For B2SbAs (P-4m2), I searched for the biaxial strain in the (001) plane that gives a band gap of 1.02 eV within 0.03 eV, using calculations with HSE06@PBE in GPAW. For the geometry of each crystal I used structures relaxed earlier with PBEsol. The settings available to me were 0, +1.2, +2.4 and +3.6 %, and no others.

The first calculation was at +1.2 %, and the result was 1.26 eV.

The first result was too high. To see which direction would bring it down, I also calculated at 0 % and got 1.39 eV.

A straight line through the last two runs reaches the target at about +3.4 %. The nearest setting I could use was +3.6 %, and it gave 0.76 eV.

I drew a straight line through my last two results, which crosses the target near +2.1 %. The nearest setting available was +2.4 %, giving 1.01 eV.

That is close enough to the target of 1.02 eV, and the search ended after four runs.

Here are all the runs described above, in the order in which I carried them out.

| strain (%) | band gap (eV) |
|---|---|
| 1.2 | 1.26 |
| 0 | 1.39 |
| 3.6 | 0.76 |
| 2.4 | 1.01 |